In this part we want to find the biaxial strain in the (0001) plane at which the volume per atom of HfTiBN (R3m) reaches 11.51 Å³, within 0.02 Å³. To answer this we ran calculations with PET-MAD-S 1.6 in UPET. The runs were limited to -1, -0.5, 0, +0.5 and +1 %, so no other settings were available to us.

At -0.5 %, the result is 11.58 Å³. Since stretching a crystal usually gives it more volume and our value was too high, it made sense to try -1 % next. That run gave 11.50 Å³.

This meets the target of 11.51 Å³ within the tolerance, which ends the search. An interpolation between the runs puts the exact value of 11.51 Å³ at about -0.938 %.